Volume per atom of Zn3HgS4 (P3m1) as a function of biaxial strain in the (0001) plane

This section records a search for the biaxial strain in the (0001) plane at which the volume per atom of Zn3HgS4 (P3m1) equals 22.243 Å³ to within 0.050 Å³. All runs used PET-OMat-S in UPET 0.3.1. Only the settings -1.5, -0.75, 0, +0.75 and +1.5 % are open to calculation here.

At 0 %, the first run gives 21.754 Å³. The current value is too low. From physics, stretching a crystal usually gives it more volume. The next setting is therefore +0.75 %, and there the value is 21.981 Å³. A straight line through the last two runs reaches the target at about +1.62 %. The nearest setting available is +1.5 %, which gives 22.208 Å³. I accepted this value, since it lies within the tolerance, and made no further runs.